Which of 11 films that contain aluminium comes to a band gap of 3.393 eV, within 0.100 eV? Calculations with PBEsol in VASP, made one candidate at a time, answer this. I list below the mean nearest-neighbour distance of the candidates, as known from earlier calculations.

| candidate | crystal structure | film | mean nearest-neighbour distance (Å) |
|---|---|---|---|
| ScAl2InN4(110) | Imma | 4.3 Å | 2.064 |
| Ti3Al2Ga(100) | – | 8 Å, Al at the surface | 2.748 |
| ScAlN2(110) | P4/mmm | 6.4 Å | 2.063 |
| AlGa2AsP2(010) | Cm | 3.9 Å | 2.311 |
| Al2GaCo2(11-20) | P3m1 | 4.0 Å | 2.389 |
| Al4GaP5(11-20) | R3m | 3.9 Å | 2.291 |
| Al3AsPN(010) | Imm2 | 7.4 Å | 2.121 |
| Sc3AlN4(100) | I4/mmm | 8.8 Å | 2.099 |
| NbAlO4(100) | C2/m | 11.6 Å | 1.861 |
| Al2Ge2O7(001) | C2/c | 9.1 Å | 1.748 |
| AlP(11-20) | NiAs type | 10.7 Å | 2.438 |

Among films that contain aluminium, a larger mean nearest-neighbour distance has mostly gone with a smaller band gap in earlier results. This guided the choice of candidates.

I began with Sc3AlN4(100), which gave 0.396 eV. The value was too low. NbAlO4(100) has a smaller mean nearest-neighbour distance (1.861 Å) and gave 3.333 eV. With this result inside the tolerance, this crystal is the one sought, found after two runs.